Using PBEsol in VASP, we look for the biaxial strain in the (001) plane that gives MgGeN2 (Pna2_1) a minimum direct gap of 2.76 eV, within 0.02 eV. We are restricted to the settings -1.5, -0.75, 0, +0.75 and +1.5 %, since these are the only ones for which calculations can be run.

The search starts at −1.5 %, where the calculation gives 2.92 eV. A value that is too high at the very edge of the range leaves only one side to search. Of the settings on that side, −0.75 % comes next. It gives 2.89 eV. The direction was right but the distance too small. The next run, at +0.75 %, gives 2.64 eV. A linear estimate from the last two runs places the target near +0.03 %. We take the nearest available setting, 0 %, and obtain 2.76 eV. This lies within the tolerance of the target, so the search ends after four runs.